Crystals that contain tin: screening for a given band gap

The question is which of 11 crystals that contain tin has a band gap of 1.115 eV, within 0.100 eV. I calculated candidates one at a time using HLE17 in VASP. Before these calculations, the structures had been relaxed with r2SCAN.

I had the mean atomic mass for every candidate beforehand. Here it is:

```
candidate,mean atomic mass (u)
Cu2ZnSnS4 (I-42m),54.9
SnPb (P-6m2),163.0
ZnAg2SnS4 (I-42m),66.0
ZnBeSn2As4 (I-42m),76.4
SnCN2 (P6_3/mmc),39.7
Ba2ZrSnO6 (Fm-3m),58.1
SnS2 (Fd-3m),60.9
Si4SnC5 (P3m1),29.1
CdGe2SnP4 (I-4),62.5
GeSn (P-6m2),95.7
Li2SnN2 (P-3m1),32.1
```

Earlier results for crystals that contain tin show that those with a higher mean atomic mass mostly have a smaller band gap. I used this to guide the choice. First candidate: Cu2ZnSnS4, with 0.640 eV. Since the result is below the target, I picked SnCN2, with a lower mean atomic mass of 39.7 u. Its result is 1.119 eV. That is close enough to 1.115 eV, so the search ends with this crystal.